Crystals that contain oxygen screened for a given elastic constant C11

We searched 12 crystals that contain oxygen for one with an elastic constant C11 of 89.02 GPa, within 9.00 GPa, calculating the elastic constant C11 of each candidate in turn with MACE-MPA-0 in MACE 0.3.16.

Before the search began, we collected the formation energy of each candidate from earlier calculations, as shown in the table.

| candidate | formation energy (eV/atom) |
|---|---|
| CaZn5O6 (P3m1) | -1.7520 |
| Ti3Ag2P6TeO24 (R3) | -2.3522 |
| Sr2TiSnO6 (P4/mmm) | -2.8064 |
| Ga2O3 (R-3c) | -1.9895 |
| HfNbO4 (P-42_1m) | -3.1067 |
| LuScO3 (P-3m1) | -3.6604 |
| MgTiO3 (cubic perovskite) | -2.6479 |
| LiPO2 (R-3m) | -1.1307 |
| ScAgSO (P3m1) | -1.5199 |
| Ba2Sn3PbO9 (P4/mmm) | -2.0544 |
| HfAl2SnO6 (R3) | -2.7424 |
| Ba3Ru2O7 (I4/mmm) | -2.0326 |

The choice of the next candidate followed earlier results for crystals that contain oxygen, in which a higher formation energy was mostly accompanied by a lower elastic constant C11. The calculation for the first candidate, Ti3Ag2P6TeO24, gave 133.15 GPa. Because the last result was too high, Ga2O3, with a higher formation energy of -1.9895 eV/atom, was calculated next and gave 343.18 GPa. Against expectation from the rule of thumb, the value for Ga2O3 moved away from the target, so other factors besides formation energy played a part. The search was continued. With the result too high, we chose LiPO2, whose formation energy of -1.1307 eV/atom was higher. Its calculation gave 94.92 GPa. This was the crystal in question, found after three runs.